Which of 12 crystals that contain hafnium has a volume per atom of 18.20 Å³, within 0.50 Å³? Calculations with r2SCAN in VASP 6.6.1, one candidate at a time, can find out.

The mean atomic mass of every candidate is already known and is listed below.

```
candidate   structure  mean atomic mass (u)
Zr2HfN3         P-3m1                  67.2
HfCr3N4         Pm-3m                  48.8
KHf2BiSe6      P4/mmm                 107.9
NaLaZrHfO6         Cm                  52.8
Hf5Te4           I4/m                 155.9
RbScHf2O6        Amm2                  58.3
Hf5Si3       P6_3/mcm                 122.1
Y4Zr3HfO14       R-3m                  46.9
Ba2HfNbO6      P4/mmm                  64.2
Hf5Pt3Si8          Pm                 106.4
Hf3Ti3Si4        Amm2                  79.1
HfTi2CN2         P3m1                  52.4
```

Among crystals that contain hafnium, a higher mean atomic mass has mostly gone together with a larger volume per atom in earlier results, and that pattern guides the search.

First up is HfCr3N4, with a result of 9.89 Å³.

Below the target, then. Next in line is Hf5Pt3Si8, chosen for its higher mean atomic mass of 106.4 u, and it gives 16.32 Å³.

The last two points suggest, along a straight line, a mean atomic mass near 123.2 u. Among those left, Hf5Si3 is closest at 122.1 u, and its result is 18.28 Å³.

This is the crystal the search was looking for, found after three runs.